Target: a transverse strain of −0.70 % for BaTiO3 (P4mm), within 0.08 %. Setting varied: strain along [110] under uniaxial stress. Method: PBEsol in VASP 6.6.1. For this question, the choice is limited to -2.4, -1.2, +1.2 and +2.4 %, since those are the only settings at which runs are possible.

At +1.2 %, the result is −0.38 %. At this point the result is too high. It is known that a crystal that is stretched in one direction usually shrinks across it. Following that, the next run uses +2.4 %, and the value there is −0.73 %. This is acceptably close to the target of −0.70 %, so the search is complete. Exactly −0.70 % corresponds, by interpolation between the runs, to about +2.30 %.